For In2SbP (R3m), the biaxial strain in the (0001) plane is varied until the density reaches 5.19 g/cm³ within 0.02 g/cm³. Each run is a PBE calculation in VASP. At present, the runs are limited to -2, -1, 0, +1 and +2 %.

First, at 0 %: 5.07 g/cm³. So far the result is too low, and stretching a crystal usually lowers its density. This points to -1 % as the next setting. It gives 5.14 g/cm³. Drawing a straight line through the last two results puts the target near -1.7 %. The closest setting on offer, -2 %, gives 5.22 g/cm³. The search ends without a match. Results for the neighbouring settings -2 % and -1 % enclose the target of 5.19 g/cm³, yet both fall outside the tolerance. Of the two, -2 % comes closest, at 5.22 g/cm³. Linear interpolation places the target at about -1.6 %.

The table below lists every run described above, in the order in which they were made.

```json
[
  {"strain (%)": 0, "density (g/cm³)": 5.07},
  {"strain (%)": -1, "density (g/cm³)": 5.14},
  {"strain (%)": -2, "density (g/cm³)": 5.22}
]
```